Using PBE in CP2K 2026.2, runs on MgGe2SnSb4 (Cm) are made at several values of strain along [010] under uniaxial stress until the mean nearest-neighbour distance comes to 2.917 Å, within 0.001 Å. Only the settings -3, -1.5, 0, +1.5 and +3 % were available for the calculations.

The first run, at +3 %, gave 2.902 Å. Because the first run was made at the extreme setting and its result was too low, the search can proceed in one direction only. The run at 0 % followed and gave 2.914 Å. The direction was correct but the step too small. Continuing to -1.5 % gave 2.917 Å. The result agrees with the target of 2.917 Å within the tolerance, so no further runs are needed. The search took three runs.

A complete record of the runs, arranged in the order in which they were performed, is given below.

```
strain (%)  mean nearest-neighbour distance (Å)
3                                         2.902
0                                         2.914
-1.5                                      2.917
```